Band gap search among crystals of three elements

Which of 11 crystals of three elements has a band gap of 0.85 eV within 0.20 eV? Candidates calculated in turn with PBEsol using GPAW. Relaxation was done separately, with HSE06. Listed below: candidates and mean atomic mass (known beforehand).

```
candidate  structure  mean atomic mass (u)
CoAs2O6        P-31m                    34
SrTa2O6        P-31m                    61
AuSbTe          C2/c                   149
BiFeO3           R3c                    63
AlCuTe2        P-4m2                    86
Bi2SeO2       I4/mmm                   106
ZrSiO4         F-43m                    31
HfGeO4        I4_1/a                    53
GaInS2           R3m                    62
ZrTiO4          Pmmm                    34
InAsO3           R3m                    48
```

Among crystals of three elements, those with a higher mean atomic mass have mostly had a smaller band gap in earlier results, so the search uses mean atomic mass as a guide.

Began with AuSbTe, which gives 0.37 eV. To bring the result up, AlCuTe2 is calculated next, with a lower mean atomic mass of 86 u. It gives 0.62 eV. This is too low, so the next candidate has a lower mean atomic mass: BiFeO3, with 63 u. It gives 0.85 eV. Accepted as the crystal looked for. Total: three runs.